This search looks for the biaxial strain in the (001) plane at which the in-plane stress of Si3Ge2Sn (Imm2) equals −1.3 GPa, to within 0.1 GPa. All runs are done with PBE in CP2K. The available settings are -1, -0.5, +0.5 and +1 %, and no others can be run.

The first setting is +1 %, and it gives 1.2 GPa.

So far the result is too high. It is known that more stretching needs more tensile stress. This points to +0.5 % as the next setting, which gives 0.6 GPa.

A linear estimate from the last two runs points to about −1.08 %. The closest setting on offer is −1 %. It gives −1.3 GPa.

This is within the tolerance, and the search ends after three runs.

The runs above are gathered in one table, in the order of calculation.

| strain (%) | in-plane stress (GPa) |
|---|---|
| 1 | 1.2 |
| 0.5 | 0.6 |
| −1 | −1.3 |